Using UPET at the PET-OMat-S level, we searched for the share of Ge replaced by Sn giving GeC (single layer) a mean nearest-neighbour distance of 1.8898 Å, within 0.0090 Å. We can carry out calculations at 0, 25, 50, 75 and 100 %, and at no other settings.

A first calculation at 100 % yields 2.0698 Å.
Starting from an extreme setting gave a value above the target. That leaves only the settings on one side, and 75 % comes next, at 1.9669 Å.
A straight line through the last two runs reaches the target at about 56 %. The nearest available setting is 50 %, which gives 1.9180 Å.
Drawing a straight line through the last two results suggests about 36 %. The nearest setting we can use is 25 %, giving 1.8950 Å.
That falls within the tolerance, which ends the search after four runs.

The runs described above are listed below in the order in which they were carried out.

\begin{tabular}{lr}
\hline
share replaced (\%) & mean nearest-neighbour distance (Å) \\
\hline
100 & 2.0698 \\
75 & 1.9669 \\
50 & 1.9180 \\
25 & 1.8950 \\
\hline
\end{tabular}